### Which of the crystals that contain germanium has the desired band gap?

The task is to find, among 16 crystals that contain germanium, one whose band gap equals 0.97 eV to within 0.04 eV. Candidates are calculated one after another with PBEsol, using FLEUR. Relaxation of the crystal structures preceded these calculations and was carried out with rev-vdW-DF2.

For each candidate, the mean atomic mass is available in advance, as shown here.

| candidate | structure | mean atomic mass (u) |
|---|---|---|
| GeBi2Te4 | R-3m | 143 |
| Ge2SeS | P2_1/m | 64 |
| Ge2BiSbSe5 | P3m1 | 97 |
| GeSb2Te2S2 | R3m | 91 |
| GeC | P-6m2 | 42 |
| Ge2Sn2TeSeS2 | Pm | 82 |
| GeBi2Te3Se | R3m | 136 |
| GeSnO2 | P4/nmm | 56 |
| GeS | Pnma | 52 |
| InGe2SbTe5 | P-3m1 | 113 |
| InGe2SbTe5 | P3m1 | 113 |
| Sc2GeSb2Te7 | P-3m1 | 108 |
| Ge4Se3S | Pm | 70 |
| MgGeO2 | P4/nmm | 32 |
| ScGe2SbTe5 | P3m1 | 106 |
| Ge8Te2Se3S3 | Pm | 73 |

The choice of candidates is guided by a trend seen in earlier results for crystals that contain germanium, in which a higher mean atomic mass is mostly accompanied by a smaller band gap.

Calculated first, GeBi2Te3Se has a band gap of 0.31 eV. Since the value is too low, the next candidate should have a lower mean atomic mass. Ge2Sn2TeSeS2, with 82 u, gives 0.39 eV. The last result lies below the target, which points to a crystal with a lower mean atomic mass. MgGeO2, at 32 u, produces 0.94 eV. This crystal fulfils the requirement, and no further candidates need to be examined.